At which biaxial strain in the (100) plane does the strain normal to the plane of TiO2 (P4_2/mnm) reach 1.750 %, within 0.400 %? Calculations with optB86b-vdW in VASP 6.6.1 answer this. Settings other than -3, -1.5, +1.5 and +3 % are not available.

The search begins at -3 %, giving 3.667 %. The current value is too high. It is known that a crystal that is stretched in a plane usually gets thinner across it, so the search moves to -1.5 % and obtains 1.914 %. The target 1.750 % is met within the tolerance, which ends the search after two runs.